## Searching films with (100) faces for a target ionisation energy

Using PBE in CP2K 2026.2, we work through 14 films with (100) faces, one at a time, in search of an ionisation energy of 7.58 eV within 0.10 eV.

Previous calculations already determine the mean nearest-neighbour distance for every candidate, which the table summarises.

```
candidate          crystal structure                     film  mean nearest-neighbour distance (Å)
PdIrSi2(100)                  Pmn2_1                    7.0 Å                                 2.36
Si2Ge2SbN3O2(100)                  –  10 Å, Sb at the surface                                 1.82
Al6AsP4N(100)                      –    8 Å, N at the surface                                 2.20
Zr3S2O4(100)                       –    7 Å, S at the surface                                 2.15
SiO2(100)                   P4_12_12                    5.0 Å                                 1.64
TiO2(100)                   P4_2/mnm                   13.8 Å                                 1.87
ZrSiO4(100)                    I-4m2                    3.7 Å                                 1.77
Al3GaO6(100)                       –  12 Å, Ga at the surface                                 1.81
Pb6SeS5(100)                    C2/m                   12.8 Å                                 2.81
NbNO(100)                     I4_1md                    7.8 Å                                 1.92
CaTa2O6(100)                P4_2/mnm                    4.9 Å                                 1.91
TaSi2BiO8(100)                 I-4m2                    3.4 Å                                 1.72
HfO2(100)                   P4_2/nmc                    9.0 Å                                 2.04
ZrO2(100)                   P4_2/mnm                    9.8 Å                                 2.02
```

For films with (100) faces, earlier results link a larger mean nearest-neighbour distance to a mostly lower ionisation energy, and the search relies on this link.

1. We begin with Pb6SeS5(100), which gives 4.45 eV.
2. This is too low, so we turn to a crystal with a smaller mean nearest-neighbour distance: Zr3S2O4(100), with 2.15 Å, which gives 6.66 eV.
3. From a linear estimate through the last two results, the target lies at a mean nearest-neighbour distance of about 1.88 Å. The closest remaining crystal, TiO2(100) (1.87 Å), gives 7.62 eV.

The value lies within the tolerance, so this is the crystal in question and no further candidates need checking.